Here the aim is to find, among 15 crystals of space group P3m1 that contain selenium, one with a volume per atom of 27.5 Å³, within 0.6 Å³. The calculations use PET-OMat-S in UPET 0.3.1 and cover one candidate at a time. The following table gives the mean atomic mass of every candidate. This property is known in advance.

\begin{tabular}{lr}
\hline
candidate & mean atomic mass (u) \\
\hline
GeSn2Te2Se & 107.37 \\
ZnCd3Te2Se2 & 101.97 \\
SiPb3Se & 145.73 \\
Mg3Cd3Te5Se & 93.93 \\
MgCdSe2 & 73.66 \\
RbNaNbSe2 & 71.86 \\
Zn4TeSeS2 & 66.53 \\
MnCdSe2 & 81.32 \\
Cd4Pb2Se3S3 & 99.76 \\
Ca3SiSe & 45.46 \\
Cd4Se3S & 89.83 \\
MgCd5Te4Se2 & 104.56 \\
FeCu2Se2S & 62.16 \\
Zn6Te3Se2S & 80.42 \\
Mn2NiSeS2 & 51.94 \\
\hline
\end{tabular}

For crystals of space group P3m1 that contain selenium, a higher mean atomic mass mostly goes with a larger volume per atom. The search uses this as a guide. The search begins with Zn6Te3Se2S, which gives 26.0 Å³. Since this is too low, Cd4Se3S is chosen next. Its mean atomic mass, 89.83 u, is higher. It gives 28.9 Å³. On a straight line through the last two points, the target lies at a mean atomic mass of about 85.29 u. MnCdSe2, with 81.32 u, is nearest among those left. Its result is 27.8 Å³. This crystal fits. Three runs were made in all.